Searching crystals that contain phosphorus for a chosen transverse speed of sound

Calculations with PBEsol in the unnamed code are used to find which of 13 crystals that contain phosphorus has a transverse speed of sound of 1.955 km/s. Candidates are taken one by one, and a deviation of up to 0.090 km/s is accepted. The table below gives the mean nearest-neighbour distance of every candidate, taken from earlier calculations.

| candidate | structure | mean nearest-neighbour distance (Å) |
|---|---|---|
| RuOs3P8 | C2/m | 2.27 |
| Al3P2N | Cmc2_1 | 2.07 |
| Cu2AgPSe4 | I-42m | 2.34 |
| Na4Mg4Sb3P | Cm | 2.79 |
| AlInP2 | P3m1 | 2.41 |
| Ga2InAsP2 | Cc | 2.41 |
| Al5InP6 | C222 | 2.38 |
| MgSnAsP | R3m | 2.51 |
| Al6Sb2AsP3 | P3m1 | 2.43 |
| W2P3 | P-6m2 | 2.32 |
| In4AsP3 | Cm | 2.55 |
| Sr2ZnBiP | P2_1/m | 2.62 |
| WPN | P3m1 | 1.84 |

In crystals that contain phosphorus, as earlier results show, the transverse speed of sound mostly falls as the mean nearest-neighbour distance rises: a larger mean nearest-neighbour distance goes with a lower transverse speed of sound. This guides the search. First comes MgSnAsP, with a transverse speed of sound of 2.265 km/s. Too high. The search moves to a larger mean nearest-neighbour distance and takes In4AsP3 (2.55 Å). Its result is 2.482 km/s. The rule of thumb fails for In4AsP3, whose result moved away from the target. The mean nearest-neighbour distance is only part of the picture. The search goes on. Since the value is too high, Sr2ZnBiP is chosen next for its larger mean nearest-neighbour distance, 2.62 Å. It gives 1.906 km/s. That matches the target of 1.955 km/s, so this is the crystal sought. The search stops here.